Search over share of Se replaced by S for a given volume per atom of SrSe (rock salt)

At which share of Se replaced by S does the volume per atom of SrSe (rock salt) come to 29.4 Å³, within 0.2 Å³? Calculations with r2SCAN in GPAW are used to answer this. No runs can be made at settings other than 0, 50, 75 and 100 %.

At 100 %, the first calculation gives 27.6 Å³.

Starting from an extreme setting gave a value that is too low. That leaves settings on one side only, and the next run, with 75 %, gives 28.4 Å³.

A linear estimate based on the last two runs gives roughly 44 %. The next run uses 50 %, nearest to that, and yields 29.3 Å³.

The result lies close enough to the target of 29.4 Å³, so no further run is needed.

For reference, all runs are tabulated below in the order of execution.

```
share replaced (%)  volume per atom (Å³)
100                                 27.6
75                                  28.4
50                                  29.3
```